Which biaxial strain in the (100) plane brings the density of Co2NiSi6 (I4/mmm) to its target value

At what biaxial strain in the (100) plane does the density of Co2NiSi6 (I4/mmm) come to 4.87 g/cm³, within 0.01 g/cm³? To answer this, we ran calculations with PBE in VASP at a sequence of settings. The set of settings we were able to run comprises -1, 0, +1 and +2 % and nothing else.

We began at 0 % and obtained 4.93 g/cm³.

The value obtained so far was too high, and since stretching a crystal usually lowers its density, the search moved to +1 %, which gave 4.87 g/cm³.

That is close enough to the target of 4.87 g/cm³, and no further runs were needed.